The pressure that brings the change in volume per atom of YCu (CsCl type) to −2.217 % ± 0.200 % is sought, using LDA in CP2K 2026.2. The answer must come from runs at 1, 2, 3 and 4 GPa, since these are the only settings that can be computed.

Starting at 3 GPa gives −3.178 %. Below target, direction unknown. Next run at 1 GPa: −1.113 %. A straight line through the last two runs reaches the target near 2.1 GPa. The nearest available setting, 2 GPa, gives −2.174 %. The target is met within the tolerance, which ends the search.